# Selection by band gap among crystals that contain mercury

The band gap of 15 crystals that contain mercury is computed candidate by candidate at the r2SCAN level in Quantum ESPRESSO 7.5 until a value of 1.06 eV within 0.08 eV is obtained. The crystal structures had been relaxed beforehand with PBEsol.

The mean atomic mass of each candidate, known beforehand, is listed below.

| candidate | mean atomic mass (u) |
|---|---|
| K2HgO2 (I4/mmm) | 62.2 |
| Cd4HgS5 (P3m1) | 81.1 |
| CsRbMnHgF6 (P4/nmm) | 58.8 |
| CsHgBr3 (cubic perovskite) | 114.6 |
| MgBeHgS3 (P3m1) | 55.0 |
| MgHg3O4 (Pm) | 86.3 |
| RbKHg7 (P3m1) | 169.9 |
| TiMnHg2 (P4/mmm) | 126.0 |
| MnHgS2 (P3m1) | 79.9 |
| HgO (wurtzite) | 108.3 |
| CdHgS2 (P3m1) | 94.3 |
| Cd4HgS5 (P6_3mc) | 81.1 |
| HgSiCS (P3m1) | 68.2 |
| CsHgF3 (cubic perovskite) | 78.1 |
| CsHgBr3 (P6_3mc) | 114.6 |

The choice of candidates is guided by earlier results for crystals that contain mercury, in which those with a higher mean atomic mass mostly show a smaller band gap.

HgO is calculated first and gives 0.00 eV. The result lies below the target, and the next candidate is therefore K2HgO2, whose mean atomic mass is lower at 62.2 u. A value of 2.46 eV is obtained. From a straight line through the two most recent results, a mean atomic mass of about 88.4 u is expected to meet the target. MgHg3O4 (86.3 u) comes closest among those left and gives 0.00 eV. Linear estimation based on the last two results indicates a mean atomic mass of roughly 75.9 u. The candidate nearest to this, CsHgF3 at 78.1 u, results in 1.07 eV. The target of 1.06 eV is thus met by this crystal, and no further candidates were examined.